At what share of Sn replaced by Pt does the lattice parameter c of SnS2 (CdI2 type) reach 5.3513 Å, within 0.0500 Å? Calculations with r2SCAN+D3(BJ)-ATM+SOC in the unnamed code answer this. Calculations can be run at 0, 25, 50, 75 and 100 % and at no other settings.

Starting at 0 % gives a value of 6.0035 Å. The first run sat at the edge of the available settings. It came out too high. Settings on only one side are left to try. The run with 25 % gives 5.8073 Å. By a straight line through the last two results, the target lies at about 83 %. 75 % is the nearest setting that can be used. It gives 5.4732 Å. A straight line through the last two runs reaches the target at about 93 %. The nearest available setting is 100 %. It gives 5.2353 Å. 75 % and 100 % are neighbouring settings. The target of 5.3513 Å lies between their results. Neither result is within the tolerance. The closer one is 100 %, with 5.2353 Å. A straight line between the two results reaches 5.3513 Å at about 88 %.